### Finding the pressure that gives ZrVN2 (R-3m) a chosen volume per atom

For ZrVN2 (R-3m), the pressure is sought at which the volume per atom comes to 10.21 Å³ (within 0.02 Å³). The runs use PET-OMat-S in UPET. Runs are possible only at the following settings: 0, 2, 4, 6 and 8 GPa.

First run: 0 GPa, giving 10.54 Å³. 4 GPa is chosen next, because the value is too high and pressure lowers the volume per atom. It gives 10.36 Å³. By a straight line through the last two points, the target lies at about 7.3 GPa. 8 GPa is nearest and gives 10.20 Å³. That is within the tolerance. The search stops here, after three runs.

All runs described above, in the order they were made:

```json
[
  {"pressure (GPa)": 0, "volume per atom (Å³)": 10.54},
  {"pressure (GPa)": 4, "volume per atom (Å³)": 10.36},
  {"pressure (GPa)": 8, "volume per atom (Å³)": 10.20}
]
```